Among 12 crystals of space group P4/mmm that contain rhodium, we are looking for one whose volume per atom is 13.12 Å³, to within 0.10 Å³. Each candidate is calculated in turn with SevenNet-0 in SevenNet. We already know the mean atomic mass of all candidates, as the following table shows.

\begin{tabular}{lr}
\hline
candidate & mean atomic mass (u) \\
\hline
TiRh & 75 \\
TaCu2Rh & 103 \\
TaRhIr2 & 167 \\
Al2RhIr & 87 \\
TaCo2Rh & 100 \\
TaRhRu2 & 122 \\
Al3NiRh2 & 58 \\
PdRh & 105 \\
Al2NiRh & 54 \\
Al5Rh2Ru3 & 64 \\
Al4Ni3Rh & 48 \\
Fe2CoRhN & 58 \\
\hline
\end{tabular}

Earlier results show that, for crystals of space group P4/mmm that contain rhodium, the volume per atom is mostly larger where the mean atomic mass is higher. This is the rule we use to pick candidates.

Our first calculation is for TaCu2Rh, with a result of 14.03 Å³.

The result is above the target. We therefore move to a lower mean atomic mass and try TiRh (75 u), which gives 15.05 Å³.

The result for TiRh moved away from the target, against the rule of thumb, so mean atomic mass is not all that matters. The search goes on. We are too high, which points to a crystal with a lower mean atomic mass. With 48 u, Al4Ni3Rh fits, and it gives 12.45 Å³.

Drawing a straight line through the last two results, we expect the target near a mean atomic mass of 55 u. The closest remaining candidate is Al2NiRh, at 54 u, which gives 12.95 Å³.

The value lies below the target, so we turn to Al3NiRh2, whose mean atomic mass of 58 u is higher. It comes out at 13.11 Å³.

This is the crystal that meets the target, found after five runs.